I want to find which of 9 crystals that contain cadmium has a minimum direct gap of 3.78 eV, within 0.10 eV. I calculate the minimum direct gap one candidate at a time with PBE in Quantum ESPRESSO 7.5.

I list the formation energy of each candidate here, as known from earlier calculations.

| candidate | structure | formation energy (eV/atom) |
|---|---|---|
| Cd3Te2Se | P3m1 | -0.492 |
| MgCdSe2 | P6_3mc | -0.930 |
| RbKCd2F6 | Fm-3m | -2.425 |
| Cd3PbTe2Se2 | Pm | -0.470 |
| Cd4TeSe2S | Pm | -0.558 |
| MgCd2SnO4 | Amm2 | -1.336 |
| Sc2CdSi2O8 | P-3c1 | -2.748 |
| Cd4PbSe5 | Imm2 | -0.559 |
| ZrTa2CdO8 | Cm | -2.621 |

I rely on a trend seen in earlier results for crystals that contain cadmium: those with a higher formation energy mostly have a smaller minimum direct gap.

The first run, on MgCd2SnO4, gives 0.86 eV. The result is too low. Next is Sc2CdSi2O8, whose formation energy is lower at -2.748 eV/atom, and it gives 3.77 eV. This is the crystal I was looking for.